In this example, the biaxial strain in the (0001) plane is sought at which the band gap of La2SeO2 (P-3m1) reaches 2.372 eV, within 0.010 eV. The question is answered by calculations with PBE in VASP. Calculations can be run only at the following settings: -3, -2, -1 and 0 %.

First, the calculation is run at -2 %, giving 2.301 eV. Since the value is too low and the right direction is not yet known, a second run is made at -3 %. This gives 2.236 eV. The next setting is found with a straight line through the last two runs, which meets the target at about -0.9 %. At -1 %, the nearest setting available, a value of 2.368 eV is obtained. This is within the tolerance, so the search is complete.

The table below summarises the runs described above, listed in the order in which they were performed.

| strain (%) | band gap (eV) |
|---|---|
| -2 | 2.301 |
| -3 | 2.236 |
| -1 | 2.368 |